Which of the 15 crystals that contain arsenic has a minimum direct gap of 1.2 eV, to within 0.1 eV? The minimum direct gap is calculated for one candidate at a time with r2SCAN+D4 in VASP. All structures were first relaxed with r2SCAN and then used unchanged in the calculations.

Each candidate's mean atomic mass has already been determined and is shown in the following table.

```
candidate,structure,mean atomic mass (u)
Ga2In3As5,Imm2,85.85
AlGa4As4P,Imm2,63.65
Al5As3P2,I-4m2,42.16
Al3SbAs2,Cm,58.76
Ga4AsP3,P3m1,55.84
AlGa2As3,Imm2,65.20
Ga3AlAs4,Amm2,66.98
Ga3SbAs2,Cm,80.13
Ga4SbAsP2,Amm2,67.19
GaAs,wurtzite,72.32
GaB2As3,P3m1,52.68
Ga2In3As5,C2,85.85
B2SbAs,R3m,54.58
Ga2InAs2P,I-4m2,72.51
Al2SbAs,R3m,62.66
```

The choice of candidate is guided by earlier results for crystals that contain arsenic: in these, the mean atomic mass and minimum direct gap mostly move in opposite directions, so a higher mean atomic mass points to a smaller minimum direct gap.

1. We begin with AlGa4As4P, which gives 1.4 eV.
2. Since the value is too high, Ga4SbAsP2 is tried next because of its higher mean atomic mass of 67.19 u. Its result is 0.4 eV.
3. A straight line through the last two results puts the target at a mean atomic mass of about 64.36 u. Of the remaining candidates, AlGa2As3 comes closest (65.20 u), and it gives 1.5 eV.
4. As the value exceeds the target, a crystal with a higher mean atomic mass is chosen next. This is Ga3AlAs4, at 66.98 u, and the result is 1.2 eV.

This crystal meets the target of 1.2 eV, which concludes the search after four runs.